The task: find the strain along [111] under uniaxial stress at which the birefringence of BeSe (zinc blende) comes to -0.010, within 0.001. The runs use PBEsol in Quantum ESPRESSO. For this search, the available settings are -3.6, -2.4, -1.2 and 0 %. Values in between cannot be calculated.

First try: 0 %. This gives 0.000. At the end of the range, the first run gave a value that is too high. That leaves settings on one side only. Next is −2.4 %, which gives -0.019.

Draw a straight line through the last two results. It hits the target at about −1.3 %. We run the nearest setting, −1.2 %, and get -0.010. Close enough. The target of -0.010 is reached, and the search ends after three runs.